Setting the pressure of TiB2 (P6/mmm) by adjusting the biaxial strain in the plane normal to [001]

We want the biaxial strain in the plane normal to [001] at which TiB2 (P6/mmm) has a pressure of -18 GPa, give or take 2 GPa, and find it with PBEsol in the unnamed code. Any answer must be taken from the settings that can actually be run, which are -4.37, -4.21, -0.51, +0.22, +2.11, +2.59, +2.84 and +4.37 %.

Starting at -0.51 %, the result is 2 GPa. As stretching a crystal lowers the pressure in it, and the result so far is too high, +2.59 % is tried next. It yields -11 GPa. From a straight line through the last two runs, the target should lie near +4.26 %. A run at +4.37 %, the nearest setting on offer, gives -17 GPa. That is within the tolerance, and the search is complete.